From 8 crystals that contain caesium, a crystal with a minimum direct gap of 5.74 eV, within 0.10 eV, is to be found. Candidates are calculated singly with RPBE+D3 in PySCF. Prior to these calculations, the structures had been relaxed with PBEsol. For each candidate, the known mean atomic mass is given in the following table.

\begin{tabular}{lrr}
\hline
candidate & structure & mean atomic mass (u) \\
\hline
CsGeI2Cl & Pmmm & 98.96 \\
CsCl & P6\_3/mmc & 84.18 \\
CsCl & CsCl type & 84.18 \\
CsCl & rock salt & 84.18 \\
CsPbI2Cl & Pmmm & 125.87 \\
CsSnI2Cl & Pmmm & 108.17 \\
CsCl & zinc blende & 84.18 \\
CsBaI2Cl & Pmmm & 111.90 \\
\hline
\end{tabular}

The choice is guided by a trend seen in earlier results for crystals that contain caesium: as the mean atomic mass rises, the minimum direct gap mostly falls. For CsBaI2Cl, the first candidate, the minimum direct gap comes out as 3.70 eV. Since the value is too low, CsCl (CsCl type) is calculated next for its lower mean atomic mass of 84.18 u. The result is 5.75 eV. CsCl (CsCl type) meets the target of 5.74 eV with 5.75 eV, after two runs.